Choosing among crystals of space group Cm to match a set Fermi velocity

Using PBEsol in GPAW, we look through 8 crystals of space group Cm one by one for a Fermi velocity of 3.624 ×10⁵ m/s, within 0.100 ×10⁵ m/s. Before these calculations, all structures had been relaxed using PBE.

The following table lists the candidates together with their mean atomic mass, known beforehand.

```
candidate  mean atomic mass (u)
TiTaSiGe                     82
VMoH                         49
B2AsN                        28
TaNbCN                       75
CoPd2Pt                     117
B2SbN                        39
Ni2PI                        69
CoNiPd2                      83
```

Among crystals of space group Cm, a higher mean atomic mass has mostly gone with a lower Fermi velocity in earlier results. We use this to choose the next candidate. A first calculation, for VMoH, yields a Fermi velocity of 5.282 ×10⁵ m/s. The result is too high. Choosing a higher mean atomic mass, we take CoNiPd2, whose mean atomic mass is 83 u, and get 2.527 ×10⁵ m/s. From a straight line through the last two results, the mean atomic mass we want is about 69 u. The nearest remaining candidate is Ni2PI (69 u), giving 3.637 ×10⁵ m/s. This crystal is the one sought, which ends the search after three runs.